### Finding the biaxial strain in the (0001) plane that gives Mg2ZnO3 (P-3m1) a wanted density

Question: what biaxial strain in the (0001) plane gives Mg2ZnO3 (P-3m1) a density of 4.711 g/cm³, within 0.010 g/cm³? Runs at several settings with PBEsol in VASP 6.6.1 answer it. Only the following settings can be run: -0.75, 0, +0.75 and +1.5 %.

Starting at -0.75 %, the value comes out as 4.786 g/cm³. The value so far is too high. Since stretching a crystal usually lowers its density, the next setting should lie on the side that corrects this, so the next run uses +0.75 %. It gives 4.682 g/cm³. The linear estimate from the last two runs is about +0.33 %. The nearest setting that can be used is 0 %. It gives 4.733 g/cm³. The search ends without a match. The target 4.711 g/cm³ lies between the results for 0 % and +0.75 %, which are neighbouring settings, but neither result is within the tolerance. The closer one is 0 %, with 4.733 g/cm³. A straight line between the two results reaches the target at about +0.32 %.